Here is the search for a maximum zone-centre phonon frequency without LO shift of 579 cm⁻¹, within 10 cm⁻¹, among 10 crystals that contain lanthanum. The maximum zone-centre phonon frequency without LO shift was calculated for one candidate at a time, with SevenNet-l3i5 in SevenNet. For each candidate, the bulk modulus is known from earlier work, and I've listed it below.

```json
[
  {"candidate": "NaLaIrO4 (I4mm)", "bulk modulus (GPa)": 128},
  {"candidate": "La2YScO6 (Pm)", "bulk modulus (GPa)": 50},
  {"candidate": "RbLaRu2O6 (P4/mmm)", "bulk modulus (GPa)": 168},
  {"candidate": "LaFeSO2 (P4/mmm)", "bulk modulus (GPa)": 105},
  {"candidate": "LaB6 (Pm-3m)", "bulk modulus (GPa)": 177},
  {"candidate": "La4Te3N2 (Pnnm)", "bulk modulus (GPa)": 47},
  {"candidate": "La2CoO4 (I4/mmm)", "bulk modulus (GPa)": 123},
  {"candidate": "NaLaRu2O6 (P4/mmm)", "bulk modulus (GPa)": 169},
  {"candidate": "LaHo3N4 (Pm-3m)", "bulk modulus (GPa)": 151},
  {"candidate": "La2ScGaO6 (Fm-3m)", "bulk modulus (GPa)": 164}
]
```

I chose candidates with one trend in mind: in earlier results for crystals that contain lanthanum, those with a higher bulk modulus tend to have a higher maximum zone-centre phonon frequency without LO shift.

First up was NaLaRu2O6, at 637 cm⁻¹. That is too high, so the next candidate had a lower bulk modulus: La2ScGaO6, at 164 GPa. It gave 785 cm⁻¹. The result for La2ScGaO6 moved away from the target, against the rule of thumb, so the bulk modulus is clearly not all that counts. With the result too high, I turned to NaLaIrO4, which has a lower bulk modulus (128 GPa), and obtained 618 cm⁻¹. A straight line through the last two results puts the target at a bulk modulus of about 120 GPa. Of those left, La2CoO4 comes nearest with 123 GPa, and it gave 577 cm⁻¹. This crystal fits the target, so no further candidates needed checking.